Goal: find the biaxial strain in the (0001) plane that gives Sc2CS (P3m1) a band gap of 1.25 eV, to within 0.01 eV. Each run is a PBEsol calculation in GPAW 26.7.0. All crystal structures had been relaxed with PBE before these calculations. Calculations exist for -2.25, -1.5, -0.75 and 0 % and for no other settings.

Starting at −0.75 % yields 1.21 eV. Below target. With only one run the direction is unclear, so we test −1.5 %, which gives 1.16 eV. A straight line through the last two runs reaches the target near −0.15 %. The closest available setting is 0 %, which gives 1.25 eV. This lies within the tolerance of the target. The search took three runs.